The task is to find which of 11 crystals that contain selenium has a band gap of 0.96 eV, within 0.10 eV. For this, the band gap of one candidate after another is calculated with PBEsol, using Quantum ESPRESSO.

The formation energy of each candidate is known from earlier calculations and is listed in the following table.

<table>
<tr><th>candidate</th><th>structure</th><th>formation energy (eV/atom)</th></tr>
<tr><td>BaMgTeSe</td><td>R3m</td><td>-1.39</td></tr>
<tr><td>Mg5SeS4</td><td>I-4m2</td><td>-1.37</td></tr>
<tr><td>MnHgTeSe</td><td>P3m1</td><td>-0.07</td></tr>
<tr><td>Sc2SeSO</td><td>P6_3mc</td><td>-2.35</td></tr>
<tr><td>Zn2TeSe</td><td>P-6m2</td><td>-0.24</td></tr>
<tr><td>Hg8Te3SeS4</td><td>Cmm2</td><td>0.13</td></tr>
<tr><td>VCu3SeS3</td><td>R3m</td><td>-0.60</td></tr>
<tr><td>BeHg4Te4Se</td><td>R3m</td><td>-0.12</td></tr>
<tr><td>SrTaSe2</td><td>P-6m2</td><td>-0.72</td></tr>
<tr><td>Na2MgSeS</td><td>I2_12_12_1</td><td>-1.08</td></tr>
<tr><td>YInSeS</td><td>R3m</td><td>-1.35</td></tr>
</table>

In earlier results for crystals that contain selenium, crystals with a higher formation energy mostly showed a smaller band gap. Candidates are therefore picked with this trend in mind.

To begin with, the band gap of Zn2TeSe is calculated. It is 0.00 eV. The result lies below the target. For this reason Na2MgSeS is taken next, as its formation energy is lower (-1.08 eV/atom). A value of 2.41 eV is obtained. A straight line through the last two results puts the target at a formation energy of about -0.57 eV/atom. Of the remaining candidates, VCu3SeS3 comes nearest, with -0.60 eV/atom, and gives 0.96 eV. With 0.96 eV, the result for VCu3SeS3 lies within the tolerance, so the search is finished.